The target is a uniaxial stress of −2.21 GPa for Co2Ni3Cu2 (Cm), with a tolerance of 0.20 GPa. The setting varied is strain along [001] under uniaxial stress, and each point is calculated with PET-OMat-S in UPET 0.3.1. No settings other than -1.6, -0.8, +0.8 and +1.6 % can be run.

The search begins at +1.6 %, with a result of 2.37 GPa. Because more stretching needs more tensile stress, a value that is too high points to −0.8 % as the next setting. That run gives −1.19 GPa. By a linear estimate, the target lies at about −1.49 %. The next run uses −1.6 %, the nearest available, and gives −2.33 GPa. That matches the target of −2.21 GPa within the tolerance, and the search stops here.